Target: a maximum zone-centre phonon frequency without LO shift of 109.11 cm⁻¹ for InSb (rock salt), to within 0.60 cm⁻¹, by varying the biaxial strain in the (001) plane. Calculations were done with r2SCAN in VASP 6.6.1. The settings open to us are limited to 0, +0.5, +1 and +1.5 %.

At 0 % the result is 100.80 cm⁻¹. Starting from an extreme setting gave a value below the target. That leaves only the settings on one side, and +0.5 % comes next, at 104.87 cm⁻¹. From the last two runs, a linear estimate gives roughly +1.02 %. The run at +1 %, the closest available, yields 109.18 cm⁻¹. That falls within the tolerance, which ends the search after three runs.

The full sequence of runs is set out below in the order in which they were made.

| strain (%) | max. phonon at Γ, no LO shift (cm⁻¹) |
|---|---|
| 0 | 100.80 |
| 0.5 | 104.87 |
| 1 | 109.18 |